## Which of the crystals of space group Cc has the wanted volume per atom

The target is a volume per atom of 12.797 Å³, within 0.600 Å³. There are 12 crystals of space group Cc to choose from. Candidates are calculated one by one, using PET-OMat-S in UPET 0.3.1.

The mean atomic mass is already available for all candidates. The table gives it.

| candidate | mean atomic mass (u) |
|---|---|
| NbGaBi | 123.9 |
| In2AuSb3 | 132.0 |
| Ga2Se3 | 75.3 |
| Al3Sb2As | 66.6 |
| Hf3MoN2 | 109.9 |
| Cu2GeS3 | 49.3 |
| Nb3AsP2 | 69.3 |
| ZrHfSi3 | 70.8 |
| Ga3Sb2N | 77.8 |
| NbVO5 | 32.0 |
| YZnSiN3 | 37.4 |
| Ga3P2N | 47.5 |

For crystals of space group Cc, earlier results link two properties. When the mean atomic mass is higher, the volume per atom is mostly larger. The search follows this trend.

Ga2Se3 is calculated first. The result is 26.211 Å³. Too high. The next candidate needs a lower mean atomic mass. That is NbVO5, at 32.0 u. Its result is 11.829 Å³. A straight line through the last two results puts the target at a mean atomic mass of about 34.9 u. Among the crystals left, YZnSiN3 comes nearest, at 37.4 u. It gives 12.623 Å³. The search ends here. This crystal is the one sought.